Finding the strain along [010] under uniaxial stress at which NbW3SeS7 (Pm) reaches a target uniaxial stress

Target: a uniaxial stress of -1.2 GPa for NbW3SeS7 (Pm), with a tolerance of 0.2 GPa. We vary the strain along [010] under uniaxial stress and calculate each case with GFN1-xTB in tblite 0.8.0. Any run has to use one of -1.5, -0.75, +0.75 and +1.5 %. Settings in between are not available.

At +1.5 % the result is 2.3 GPa. The value so far is too high. Since more stretching needs more tensile stress, the next setting to try is +0.75 %, and it gives 1.2 GPa. A straight line through the last two runs reaches the target at about -0.89 %. The nearest available setting is -0.75 %, and it gives -1.3 GPa. That is within the tolerance, so the search stops here.